Screening films with (001) faces for a given net spin moment per atom

My goal was to find, among 13 films with (001) faces, one whose net spin moment per atom comes to 0.27 μB within 0.04 μB. I ran WC calculations in GPAW for one candidate at a time. The atomic positions and cells were taken from a prior PBEsol relaxation.

Here is the density of states near the Fermi level for each candidate, taken from earlier calculations:

```
candidate        crystal structure                     film  DOS within 0.2 eV of the Fermi level (states/eV per atom)
MnSi(001)                    P2_13                    4.5 Å                                                        0.6
Fe2Si(001)                  I4/mmm                    8.8 Å                                                        1.0
FeB(001)                      Pnma                    7.9 Å                                                        0.7
CoNi2H3(001)                     –  11 Å, Co at the surface                                                        0.7
Co(001)                        fcc                    5.2 Å                                                        1.5
Co3AgPd(001)                     –   8 Å, Ag at the surface                                                        1.1
Co3Pd2(001)                      –   8 Å, Pd at the surface                                                        1.2
AlInCo4Cu2(001)                  –   8 Å, In at the surface                                                        1.0
Co3NiPd(001)                     –   8 Å, Ni at the surface                                                        1.3
V4GaS8(001)                  F-43m                    9.6 Å                                                        0.5
AlCo2Cu(001)                     –   8 Å, Al at the surface                                                        1.0
FeGe(001)                    P2_13                   11.5 Å                                                        1.0
Co3CuPd(001)                     –   8 Å, Cu at the surface                                                        1.1
```

From what we already know about films with (001) faces, a larger net spin moment per atom usually comes with a higher density of states near the Fermi level. That guided the next pick.

I started with Co(001), whose net spin moment per atom came out at 1.76 μB. Too high. Next I took MnSi(001), whose density of states near the Fermi level is lower (0.6 states/eV per atom), and got 1.06 μB. That was too high. I tried V4GaS8(001) next, with a density of states near the Fermi level of 0.5 states/eV per atom, which is lower, and found 0.23 μB. That makes this the crystal I was after, matching 0.27 μB closely enough.